### Screening crystals of three elements by Debye temperature

We have 10 crystals of three elements and want one whose Debye temperature is 257 K, give or take 6 K. We calculate the Debye temperature for one candidate after another with Stillinger-Weber in LAMMPS. For each candidate, the mean atomic mass is already known. Here it is:

| candidate | mean atomic mass (u) |
|---|---|
| Zn3HgTe4 (Cm) | 113 |
| Hg4Se3S (Cm) | 134 |
| CdZnS2 (I-42d) | 60 |
| HgCdSe2 (Cm) | 118 |
| Hg6SeS5 (P3m1) | 120 |
| Zn4TeS3 (P3m1) | 61 |
| CdHg4S5 (P3m1) | 108 |
| CdHg5Se6 (P31m) | 132 |
| ZnHg2Te3 (I-4m2) | 142 |
| Zn6Te5S (P31m) | 89 |

We lean on a trend from earlier results. In crystals of three elements, the ones with a higher mean atomic mass mostly show a lower Debye temperature, and that tells us where to look.

1. We start with HgCdSe2, and its Debye temperature comes out at 205 K.
2. That lands too low. We choose Zn6Te5S, which has a lower mean atomic mass of 89 u, and get 239 K.
3. That is too low, so we pick a crystal with a lower mean atomic mass: Zn4TeS3, at 61 u, which gives 335 K.

Look at what the three runs give us. Together with the search rule, they say the crystal we want has a mean atomic mass between 61 u and 89 u, with 257 K as the aim. No candidate we have not tried yet lands in that range, so the search stops here. The nearest value belongs to Zn6Te5S, at 239 K.